**Mean nearest-neighbour distance of Zn2AgBiO4 (Pmc2_1) as a function of biaxial strain in the (001) plane**

We look for the biaxial strain in the (001) plane at which Zn2AgBiO4 (Pmc2_1) has a mean nearest-neighbour distance of 2.0674 Å, within 0.0010 Å. The runs use PBEsol in VASP 6.6.1. The calculations are restricted to the settings 0, +1.5, +3 and +4.5 %.

At 0 %, the first run yields 2.0507 Å. The value so far is too low. Since stretching a crystal usually moves its atoms apart, the next run uses +1.5 %. It gives 2.0594 Å. A line through the last two points meets the target at about +2.9 %. The run at +3 %, the nearest setting, yields 2.0681 Å. This meets the target: at +3 %, the value is 2.0681 Å. The search took three runs.